### Crystals that contain carbon: looking for a suitable density

To find a crystal with a density of 4.89 g/cm³ (within 0.30 g/cm³) among 10 crystals that contain carbon, I ran PBEsol+D3(BJ) calculations in VASP, one candidate after another. For guidance, the table below gives the known mean atomic mass of each candidate.

```
candidate          mean atomic mass (u)
GeCN2 (R-3m)                         28
Ti2AlC (P6_3/mmc)                    34
VWC2 (R-3m)                          65
MgAl2C2 (P-3m1)                      20
SiC (zinc blende)                    20
SiC (wurtzite)                       20
Ti2HC (R-3m)                         27
NbC (rock salt)                      52
TiC (WC type)                        30
WC (Cmmm)                            98
```

Past results for crystals that contain carbon show the mean atomic mass and density rising together for the most part, with a higher mean atomic mass generally meaning a higher density. That shaped the order of the search. For SiC (wurtzite), the first candidate, the density came out as 3.27 g/cm³. With the result too low, I turned to TiC, which has a higher mean atomic mass (30 u), and obtained 4.86 g/cm³. This crystal fits the target, so no further candidates needed checking.